**Search among crystals that contain lutetium for a target effective hole mass**

It is to be determined which of 11 crystals that contain lutetium reaches an effective hole mass of 1.483 mₑ, with a tolerance of 0.200 mₑ. The calculations are run one candidate at a time in GPAW, with LDA. From earlier calculations, the following values of band gap are available for the candidates:

| candidate | structure | band gap (eV) |
|---|---|---|
| Na3Lu2YS6 | C2/m | 1.94 |
| LuNbSi2O8 | I-4m2 | 2.95 |
| Lu2VAsO8 | I-4m2 | 3.56 |
| LuY3Pt4Sb4 | P-43m | 0.39 |
| LuPO4 | I4_1/amd | 6.13 |
| CsLuS2 | R-3m | 1.63 |
| LuNbO4 | I4_1/amd | 4.06 |
| Lu2Ge2O5 | P-3m1 | 0.48 |
| LuVO4 | I4_1/amd | 2.95 |
| Na3LuY2S6 | C2/m | 1.97 |
| LuBSe3 | R-3c | 1.45 |

Among crystals that contain lutetium, a larger band gap has mostly been found together with a larger effective hole mass in earlier results. The choice of the next candidate was guided by this.

A first calculation for Lu2VAsO8 yields 6.377 mₑ.

With the result above the target, Lu2Ge2O5 is calculated next, as its band gap of 0.48 eV is smaller. This yields 1.594 mₑ.

The search is complete at this point. The crystal sought is this one, found after two runs.